**Finding the strain along [001] under uniaxial stress that sets the volume per atom of Ba2LaCu3O7 (Pmmm)**

We wish to know the strain along [001] under uniaxial stress at which the volume per atom of Ba2LaCu3O7 (Pmmm) comes to 13.669 Å³, give or take 0.020 Å³. Calculations with PET-OMAD-S, carried out in UPET 0.3.1, will settle the question. Runs are available at 0, +1, +2 and +3 % only, so the answer must be sought among these settings.

We begin at 0 % and obtain 13.566 Å³. As the current value is too low and stretching a crystal usually gives it more volume, the search moves to +1 %. This gives 13.638 Å³.

We moved in the right direction but fell short, and the next run is therefore at +3 %. It yields 13.795 Å³. Since the target falls between the values found at +1 % and +3 %, we try +2 %, which sits between them, and obtain 13.715 Å³. The search therefore ends without a setting that satisfies the tolerance. Settings +1 % and +2 % are neighbours and their results bracket 13.669 Å³, yet both miss it by too much. The best we can offer is +1 %, with 13.638 Å³, and a linear estimate puts the target at about +1.4 %.